Which of 13 crystals of four elements reaches a band gap of 2.174 eV, within 0.100 eV? To answer this, I computed the band gap of one candidate at a time with SCAN in VASP. For the geometries, I used structures relaxed beforehand with a different method, PBEsol.

The following table lists the mean atomic mass, already known for every candidate.

```
candidate    structure  mean atomic mass (u)
K2TaNbO6          Pmm2                    45
In4CuAuSn4          C2                   119
MnCdSeS             Cm                    70
Sr2TaGaO6         I4/m                    52
MnZnCdS3          Imm2                    55
Ni4Pt3IrSi8         Pm                    77
InCdAu2Sn        P-6m2                   148
Ga2InCu3O6        C2/m                    45
Zr2HfNb2N5        I4mm                    62
AlGa2InO6           R3                    38
Mg2SiSnSb4         I-4                    85
Co2PdPtSi4          Pm                    66
VNi2Pd3Si3        Amm2                    64
```

I chose candidates using a trend seen in earlier results for crystals of four elements: those with a higher mean atomic mass mostly have a smaller band gap.

The search opened with VNi2Pd3Si3, which yielded 0.000 eV. With the result too low, I selected K2TaNbO6, which has a lower mean atomic mass of 45 u. It yielded 2.217 eV. With this result inside the tolerance, I identified this crystal as the one sought.